## Pressure required for a target lattice parameter a in GeSb2S4 (I-4m2)

Calculations with PBE, carried out in Quantum ESPRESSO, were used to determine the pressure at which the lattice parameter a of GeSb2S4 (I-4m2) equals 5.457 Å within 0.003 Å. Calculations are available only at the following settings: 0, 0.5, 1, 1.5 and 2 GPa.

The run at 0 GPa, the first of the series, gives 5.498 Å. As pressure usually shortens the lattice parameters, and the value obtained so far was too high, the search continued with 1 GPa. The result was 5.471 Å. On a straight line through the last two results, the target lies at approximately 1.52 GPa. At 1.5 GPa, the closest available setting, the value is 5.458 Å. This is within the tolerance, and the search ends here.